This search seeks the share of Ti replaced by Hf for which Ti3VO8 (C2/m) has a lattice parameter c of 4.7691 Å, with a tolerance of 0.0090 Å. Each run is a PET-OMat-S calculation performed in UPET. Within this study, a crystal can be evaluated at 0, 33.3, 66.7 and 100 % only.

The search begins at 100 %, where the result is 4.7948 Å. The first run lay at the limit of the available settings, and its value is too high. Of the settings left, 66.7 % is taken next. The result is 4.7512 Å. The search ends without a setting that satisfies the tolerance. Between the neighbouring settings 66.7 % and 100 % the result passes the target of 4.7691 Å, but neither is close enough. The best available is 66.7 %, at 4.7512 Å. Linear interpolation places the target at about 80 %.